## Which of the elemental crystals has the wanted density of states near the Fermi level?

We look for a crystal with a density of states near the Fermi level of 1.172 states/eV per atom, within 0.030 states/eV per atom. There are 12 elemental crystals to choose from. Each candidate is calculated on its own, with r2SCAN-L in VASP.

The table below shows the volume per atom for each candidate. These values come from earlier calculations.

| candidate | volume per atom (Å³) |
|---|---|
| Mo (fcc) | 16.058 |
| Ir (fcc) | 14.540 |
| Ru (bcc) | 14.221 |
| V (Pm-3n) | 13.604 |
| Mo (bcc) | 15.800 |
| Sn (I4_1/amd) | 28.112 |
| Ru (fcc) | 13.825 |
| Ir (hcp) | 14.611 |
| Ru (Fmm2) | 13.924 |
| Li (fcc) | 19.159 |
| Ge (diamond) | 23.321 |
| Li (R-3m) | 19.519 |

This rule holds for elemental crystals in earlier results: if the volume per atom is larger, the density of states near the Fermi level is mostly lower. It guides the search. The search begins with Li (R-3m), which gives 0.472 states/eV per atom. The result is too low. Next comes a crystal with a smaller volume per atom. We take V (13.604 Å³) and get 1.227 states/eV per atom. A straight line through the last two results puts the target at a volume per atom of about 14.035 Å³. Of the crystals left, Ru (Fmm2) comes nearest, with 13.924 Å³. It gives 0.844 states/eV per atom. The result is too low, so we go to a smaller volume per atom. The next candidate is Ru (fcc) (volume per atom 13.825 Å³). We get 1.114 states/eV per atom. Result of the search: none. The wanted crystal should have a volume per atom above 13.604 Å³ and below 13.825 Å³. This follows from the search rule and the results so far. But no candidate we have not yet tried is in that range. The closest we got was 1.227 states/eV per atom, for V.